To find which of 11 crystals of space group Fm-3m that contain oxygen has a lattice parameter a of 8.2941 Å within 0.0900 Å, candidates are calculated singly with PET-OMAD-S in UPET 0.3.1. The table lists the known mean atomic mass of every candidate.

| candidate | mean atomic mass (u) |
|---|---|
| Sr2VInO6 | 43.70 |
| Sr6TiO8 | 46.77 |
| Rb2NbVO6 | 41.08 |
| Ba2TiNbO6 | 51.14 |
| YTaGe2O6 | 51.11 |
| Sr6ZrO8 | 49.66 |
| Sr2GaSbO6 | 46.27 |
| Sr2HfTiO6 | 49.76 |
| Sr6HfO8 | 55.48 |
| Sr2NbAlO6 | 39.11 |
| WMoO6 | 46.97 |

For crystals of space group Fm-3m that contain oxygen, earlier results link the mean atomic mass to the lattice parameter a: where the mean atomic mass is higher, the lattice parameter a is mostly larger. The choice of candidates follows this. The first candidate is Sr2NbAlO6, with a lattice parameter a of 7.7681 Å. The target lies above this value, so Rb2NbVO6, at a higher mean atomic mass of 41.08 u, is calculated next: 7.8582 Å. By a straight line through the two latest results, the target lies near a mean atomic mass of 50.61 u. The nearest remaining candidate is YTaGe2O6, with 51.11 u, which gives 8.2399 Å. This crystal satisfies the target, and no further candidates are needed.